**Selection among crystals that contain tin by band gap**

The task is to find which of 10 crystals that contain tin has a band gap of 2.059 eV, within 0.080 eV. The band gap is calculated for one candidate at a time with HSEsol in VASP 6.6.1. The calculations used structures previously relaxed with rev-vdW-DF2. The following table lists the mean atomic mass, already known, for each candidate.

\begin{tabular}{lrr}
\hline
candidate & structure & mean atomic mass (u) \\
\hline
Mo2Sn2Se7S & P3m1 & 85 \\
Sn2SeS & Pmn2\_1 & 87 \\
GeSnTe4 & P-3m1 & 117 \\
ZrPt2SnS8 & P2 & 71 \\
GeSnS2 & Pmn2\_1 & 64 \\
Ge2Sn2Te2SeS & Pm & 94 \\
CdSnS2 & P4/nmm & 74 \\
GeSnO2 & Pmn2\_1 & 56 \\
SnPbSbF & Amm2 & 117 \\
GeSnSe2 & Pmn2\_1 & 87 \\
\hline
\end{tabular}

Earlier results show that for crystals that contain tin the band gap is mostly smaller when the mean atomic mass is higher. The choice of candidates follows this trend.

The search begins with GeSnSe2, which gives 0.837 eV. This is below the target, so a crystal with a lower mean atomic mass is taken next: GeSnS2, with a mean atomic mass of 64 u. It gives 1.216 eV. Since the value falls short of the target, the search moves to a lower mean atomic mass and takes GeSnO2 (56 u). Its result is 2.011 eV. The result agrees with the target of 2.059 eV within the tolerance, and this crystal is therefore the one that was sought.